**Searching crystals of four elements for a target maximum zone-centre phonon frequency without LO shift**

The question is which of 12 crystals of four elements has a maximum zone-centre phonon frequency without LO shift of 742 cm⁻¹, within 20 cm⁻¹. The maximum zone-centre phonon frequency without LO shift is calculated with PBEsol in the unnamed plane-wave code, one candidate at a time. Each candidate has a known bulk modulus from previous calculations. The table shows these values.

```
candidate,structure,bulk modulus (GPa)
Al2GaB3Sb6,P3m1,67.5
NaLaTi2O6,P4/mmm,192.9
MgGaInSe4,R3m,44.6
AlGaIn4Sb6,P3m1,45.0
Al2InAsP2,P3m1,74.7
LiAl2AgTe4,I-4,38.5
VWCN,P3m1,368.6
Hg3TeSeS,P3m1,48.8
NbMnGaCo,F-43m,225.8
In3AsPN,P3m1,71.5
ZrTaVN3,P-6,277.4
Al3PtRhRu,P4mm,212.7
```

Among crystals of four elements, a higher bulk modulus usually goes with a higher maximum zone-centre phonon frequency without LO shift. The search uses this to pick the next candidate. Candidate one is AlGaIn4Sb6. Its calculated maximum zone-centre phonon frequency without LO shift is 304 cm⁻¹. The last result is too low. A higher bulk modulus should help, so ZrTaVN3 (277.4 GPa) is calculated. It gives 723 cm⁻¹. This crystal reaches 742 cm⁻¹ within the tolerance. The search stops here.